### SnO2 (rutile): determination of the share of Sn replaced by Si that yields a specified Debye temperature

Calculations with PET-OMAD-S in UPET 0.3.1 were used to establish at which share of Sn replaced by Si the Debye temperature of SnO2 (rutile) comes to 727.45 K, with a tolerance of 50.00 K. No settings other than 25, 50, 75 and 100 % are accessible in the calculations.

An initial calculation at 25 % resulted in 564.21 K. The first run was made at the extreme end of the available settings, and its result was too low. Only settings on one side therefore remain, and 50 % was taken next. It gave 630.14 K. The step was too small. A run further along, at 75 %, resulted in 858.00 K. No setting meets the target. The target of 727.45 K lies between the results for the neighbouring settings 50 % and 75 %, but neither is within the tolerance. The closest result, 630.14 K, was obtained with 50 %. Linear interpolation between the two results reaches the target at about 61 %.